The aim here is to find the share of Hg replaced by Zn at which HgS (P3_221) attains a volume per atom of 20.57 Å³, to within 0.30 Å³. The answer comes from calculations with rVV10, run in the unnamed plane-wave code. Within this study, a crystal can be computed at 0, 33.3, 66.7, 83.3 and 100 % only.

The search begins at 83.3 %, where the result is 19.47 Å³.

This is too low, and a single run does not show which way to go, so a second run is made at 100 %. It gives 18.49 Å³.

The two latest results, joined by a straight line, suggest about 65 %. At 66.7 %, the closest available value, the calculation gives 20.55 Å³.

The value is acceptably close to 20.57 Å³, and no further runs are required.